# Matching a wanted density among crystals of space group R-3m

Which of 14 crystals of space group R-3m has a density of 11.41 g/cm³, within 0.60 g/cm³? We calculate the density for one candidate at a time, with r2SCAN in VASP.

Each candidate's mean atomic mass is known beforehand:

\begin{tabular}{lr}
\hline
candidate & mean atomic mass (u) \\
\hline
Au & 197.0 \\
Re & 186.2 \\
Ag2BrCl & 82.8 \\
SnSb2 & 120.7 \\
Mg & 24.3 \\
B6As & 20.0 \\
PdMo & 101.2 \\
VPtO2 & 69.5 \\
K2IBr & 71.2 \\
Ag2ClF & 67.5 \\
Pt3Te4 & 156.5 \\
Na2ICl & 52.1 \\
B6P & 13.7 \\
W & 183.8 \\
\hline
\end{tabular}

In earlier results for crystals of space group R-3m, the density is mostly higher where the mean atomic mass is higher. This is used to pick candidates. Run 1, Re: 20.81 g/cm³. The result is above the target, so the next candidate has a lower mean atomic mass. PdMo, at 101.2 u, gives 11.11 g/cm³. This crystal is therefore the one looked for. Search complete after two runs.